Finding the biaxial strain in the (001) plane that gives RbZn4As3 (P4/mmm) a target mean nearest-neighbour distance

Calculations with r2SCAN in the unnamed plane-wave code are used to find the biaxial strain in the (001) plane at which RbZn4As3 (P4/mmm) has a mean nearest-neighbour distance of 2.6617 Å, within 0.0010 Å. Calculations can be performed at -1.5, -0.75, 0, +0.75 and +1.5 % only.

The initial run is made at 0 % and gives 2.6544 Å.

The result is too low, and because stretching a crystal usually moves its atoms apart, the search moves to +1.5 %. This run gives 2.6689 Å.

The last two runs define a straight line that meets the target at about +0.76 %. The nearest possible setting, +0.75 %, yields 2.6616 Å.

This value is close enough to the target, and the search stops here.